We want the in-plane stress of Ti2CrN3 (Immm) to be -2.44 GPa, within 0.50 GPa. The question is which biaxial strain in the (001) plane gives this. Calculations with SevenNet-0 in SevenNet answer it. Calculations are available only at -1.6, -0.8, +0.8 and +1.6 %.

First, a run at -1.6 %. This gives -5.29 GPa. We have a value that is too low. It is known that more stretching needs more tensile stress. This points to -0.8 % as the next setting. That run gives -2.61 GPa. This value is close enough to the target of -2.44 GPa. The search stops here.